Calculations with PBEsol in the unnamed plane-wave code search 13 crystals of two elements for a volume per atom of 17.0 Å³, within 0.9 Å³. One candidate is calculated at a time.

Each candidate's mean atomic mass is known beforehand, as listed below.

| candidate | structure | mean atomic mass (u) |
|---|---|---|
| NdSb | rock salt | 133 |
| Ti3O4 | Cmmm | 30 |
| TiH | P4_2/mmc | 24 |
| MgH2 | fluorite | 9 |
| VSi2 | P6_222 | 36 |
| ScBi | zinc blende | 127 |
| Hf8Si15 | Pm | 80 |
| NiSi | Pnma | 43 |
| MgO | WC type | 20 |
| Lu3Si | Pmm2 | 138 |
| NiSi | P1 | 43 |
| HgTe | P4mm | 164 |
| NbAs | zinc blende | 84 |

Earlier results for crystals of two elements suggest a rule. A higher mean atomic mass mostly comes with a larger volume per atom. Candidates were chosen with this in mind. The first candidate is TiH. Its volume per atom is 9.7 Å³. This is too low. A crystal with a higher mean atomic mass is next. This is Hf8Si15, with a mean atomic mass of 80 u. It gives 16.4 Å³. This crystal is therefore the one sought.